Target: a lattice parameter a of 3.50 Å for NiAs (NiAs type), within 0.01 Å. Calculations with PBEsol in the unnamed code search over pressure. Only the settings 0, 5, 10 and 15 GPa are available for runs.

Run one: 0 GPa, with 3.60 Å.

So far the result is too high, and pressure usually shortens the lattice parameters. The search therefore moves to 10 GPa: 3.53 Å.

The last two runs, joined by a straight line, point to about 14.3 GPa. 15 GPa is the closest available and gives 3.50 Å.

The result lies within tolerance, and the search is complete after three runs.